How to screen crystals that contain manganese for a target net spin moment per atom

Here we look for a crystal with a net spin moment per atom of 1.28 μB, within 0.05 μB, among 10 crystals that contain manganese. One candidate at a time is calculated with PBEsol using SIESTA.

The table below collects the density of states near the Fermi level for all candidates, known from earlier calculations.

| candidate | DOS within 0.2 eV of the Fermi level (states/eV per atom) |
|---|---|
| MnAuP (P-62m) | 0.8 |
| MnFePt6 (P4/mmm) | 0.8 |
| Mn2FePd4Pt (Pmm2) | 0.8 |
| Mn2Fe2Ni3Pd (P4mm) | 0.7 |
| MnFeF6 (R-3) | 0.7 |
| LaMn2Si2 (I4/mmm) | 0.6 |
| MnFe6Pt (P4/mmm) | 1.0 |
| Mn2CdCuSb2 (R3m) | 0.5 |
| MnB2 (P6/mmm) | 0.3 |
| MnFeNi3Pt3 (P4mm) | 0.8 |

Among crystals that contain manganese, those with a higher density of states near the Fermi level have mostly shown a larger net spin moment per atom in earlier results. That rule guides the choice here.

To start, we calculate MnFe6Pt and obtain 2.08 μB. That is too high, so next is a crystal with a lower density of states near the Fermi level: Mn2Fe2Ni3Pd, at 0.7 states/eV per atom. It gives 1.87 μB. Because the result is too high, we choose Mn2CdCuSb2, whose density of states near the Fermi level of 0.5 states/eV per atom is lower. Its result is 1.30 μB. Here we have found the crystal we wanted, after three runs.